# A screen of crystals that contain selenium for a given band gap

Here we have 8 crystals that contain selenium. We want one whose band gap is 1.488 eV, give or take 0.070 eV. The runs use LDA in Quantum ESPRESSO, one candidate at a time. The structures used here come from an earlier relaxation with r2SCAN. We start from the mean atomic mass, which is known for all candidates:

| candidate | structure | mean atomic mass (u) |
|---|---|---|
| AlSe | Pnnm | 53 |
| CuSeCN | P6_3mc | 42 |
| ZnPtTeSe | P4/mmm | 117 |
| TiSe | NiAs type | 63 |
| GeSnTeSe | R3m | 99 |
| Zn5SeS4 | I-4m2 | 53 |
| InSe | Pnnm | 97 |
| GaSe | Pnnm | 74 |

We choose the next candidate with a rule from earlier results. For crystals that contain selenium, the band gap is mostly smaller when the mean atomic mass is higher.

We begin with InSe and obtain 0.759 eV.

Too low. We need a lower mean atomic mass, so we take GaSe (74 u). It gives 0.905 eV.

The value is below the target. Next comes AlSe, whose mean atomic mass is lower at 53 u. The result is 1.483 eV.

This is the crystal we want. It took three runs to find it.